The question for GaInSeS (R3m) is at which strain along [11-20] under uniaxial stress its band gap reaches 1.12 eV, within 0.03 eV. We answer it with r2SCAN+D3(BJ) calculations in VASP 6.6.1. Runs exist for -3, -1.5, 0, +1.5 and +3 % and for no other settings, so the question has to be answered on this grid.

At +3 %, the starting point, the result is 1.04 eV.

Since the first run, made at the end of the range, gave a value that was too low, every setting that could raise it lies on the same side. We take +1.5 % next and find 1.17 eV. The settings +1.5 % and +3 % are neighbours in the available range, and the target of 1.12 eV lies between their results, yet neither result falls within the tolerance. The closer of the two is +1.5 %, with 1.17 eV. A straight line between the two results reaches the target at about +2.1 %.